For Ga4Sb3As (Cm), we look for the pressure at which the lattice parameter c equals 7.2509 Å to within 0.0040 Å. Each run uses LDA in SIESTA. Only the settings 0, 0.5, 1, 1.5 and 2 GPa can be computed, and the search is restricted to them.

At 0 GPa, the first result is 7.3173 Å. The current result is too high, and pressure usually shortens the lattice parameters. The search accordingly continues with 0.5 GPa and obtains 7.2968 Å.

A straight line through the last two runs reaches the target at about 1.62 GPa. The nearest available setting is 1.5 GPa, which gives 7.2583 Å. The last step went the right way but not far enough, so we continue to 2 GPa. It gives 7.2403 Å. Between the neighbouring settings 1.5 GPa and 2 GPa, the result passes 7.2509 Å, but neither setting lands within the tolerance. The best available is 1.5 GPa, which gives 7.2583 Å. Interpolating linearly between the two results gives an estimate of about 1.71 GPa.